Task: among 8 crystals that contain selenium, find one with a density of 6.98 g/cm³ ± 0.08 g/cm³. Each candidate is calculated separately with PBE in the unnamed plane-wave code.

The mean atomic mass of each candidate, known beforehand, is listed below.

\begin{tabular}{lrr}
\hline
candidate & structure & mean atomic mass (u) \\
\hline
CaSn3Se4 & Pm-3m & 89.01 \\
SiSe3 & Cu3Au type & 66.25 \\
HfSn3Se8 & C2/m & 97.20 \\
Ti2SiSe2 & I4/mmm & 56.35 \\
NaSe3 & R-3m & 64.98 \\
PbSe & P4/nmm & 143.09 \\
GaBiTe2Se & I-4m2 & 122.57 \\
Bi2Se3 & C2/m & 130.97 \\
\hline
\end{tabular}

In earlier results for crystals that contain selenium, mean atomic masses and densities mostly rise together: a higher mean atomic mass, a higher density. The selection follows this trend.

1. First run: Ti2SiSe2, giving 4.92 g/cm³.
2. The result is below the target. We move to a higher mean atomic mass and take Bi2Se3 (130.97 u), which gives 6.95 g/cm³.

That is the crystal sought. Search complete after two runs.